### ZrHf3N4 (I4/mmm): adjusting the biaxial strain in the (110) plane to match a given mean nearest-neighbour distance

In this exercise we ask at which biaxial strain in the (110) plane the mean nearest-neighbour distance of ZrHf3N4 (I4/mmm) reaches 2.2643 Å, within 0.0020 Å. We answer it with PBE calculations in Quantum ESPRESSO 7.5. For this exercise, a calculation can be done at -1.2, 0, +1.2 and +2.4 %, but not in between or beyond these values.

Run one is at +1.2 % and yields 2.2771 Å.

So far the result is too high. Here it helps that stretching a crystal usually moves its atoms apart. Following that, we move to 0 %, which gives 2.2642 Å.

This meets the target of 2.2643 Å within the tolerance, which took two runs in all.

If we interpolate between the runs, the value 2.2643 Å itself lies at about +0.01 %.